Among 13 crystals that contain tantalum, we are looking for an effective electron mass of 0.564 mₑ, within 0.040 mₑ, calculating one candidate after another with WC in SIESTA 5.4.2.

From previous calculations we know the band gap for every candidate. Here they are:

```
candidate              band gap (eV)
TaSbO5 (I4mm)                   1.37
TaNb3N4 (Pmm2)                  0.36
Ta3VO10 (Amm2)                  1.93
TaPO5 (C2/c)                    3.55
TaFeSb (half-Heusler)           0.84
TaNbAg2O6 (R-3)                 1.38
TaNbP2O10 (P4mm)                3.08
TaNbAg2O6 (R3)                  1.54
Li2TaNbO6 (R-3)                 2.71
LiTaNbAgO6 (R3)                 2.01
LaTaO4 (Cmmm)                   2.23
TaPO5 (P4/nmm)                  3.54
Sr2LaTaO6 (Pmm2)                2.41
```

We lean on earlier results for crystals that contain tantalum, in which a larger band gap mostly goes together with a larger effective electron mass.

1. First up is LiTaNbAgO6, with an effective electron mass of 1.329 mₑ.
2. That is too high, so we moved to a crystal with a smaller band gap: TaNb3N4, at 0.36 eV. It gives 0.463 mₑ.
3. A straight line through the last two results puts the target at a band gap of about 0.55 eV. Of the candidates left, TaFeSb comes closest, with 0.84 eV, and it gives 0.336 mₑ.
4. The rule of thumb did not hold for TaFeSb, whose result is further from the target. Other factors besides the band gap play a part, so we keep going. To bring the value up to the target, we chose a crystal with a larger band gap, namely TaNbAg2O6 (R3) at 1.54 eV. The result is 0.549 mₑ.

This is the one we were looking for, found after four runs.